The question here is which biaxial strain in the (010) plane brings the mean nearest-neighbour distance of SiGe4 (Imma) to 2.420 Å, with a tolerance of 0.002 Å. The runs were done with PBEsol in GPAW 26.7.0. We can run the calculations at -2.25, -1.5, -0.75 and 0 %, and at no other settings.

We start at 0 % and obtain 2.432 Å. So far the result is too high, and stretching a crystal usually moves its atoms apart. That points to -0.75 % as the next setting. It gives 2.421 Å. This result is close enough to 2.420 Å, so we stop here.